The task is to find, among 12 crystals with the rock-salt structure, one with a volume per atom of 14.99 Å³ within 0.50 Å³. Candidates are calculated one after another using r2SCAN in VASP 6.6.1.

Each candidate is listed below together with its mean atomic mass, which is known in advance.

| candidate | mean atomic mass (u) |
|---|---|
| NbAs | 83.9 |
| TiN | 30.9 |
| GdP | 94.1 |
| SnS | 75.4 |
| NaF | 21.0 |
| TiP | 39.4 |
| DyP | 96.7 |
| TiAs | 61.4 |
| HoS | 98.5 |
| CeO | 78.1 |
| AlS | 29.5 |
| BiTe | 168.3 |

To guide the choice, we rely on earlier results for crystals with the rock-salt structure: where the mean atomic mass is higher, the volume per atom is mostly larger as well.

1. We start with NbAs. Its volume per atom is calculated to be 18.15 Å³.
2. This is too high, so the next candidate should have a lower mean atomic mass: TiAs, with 61.4 u. It gives 17.33 Å³.
3. The result is above the target, so we move to a crystal with a lower mean atomic mass. We choose TiP (39.4 u), which gives 15.47 Å³.

That is within the tolerance, so the search ends here after three runs.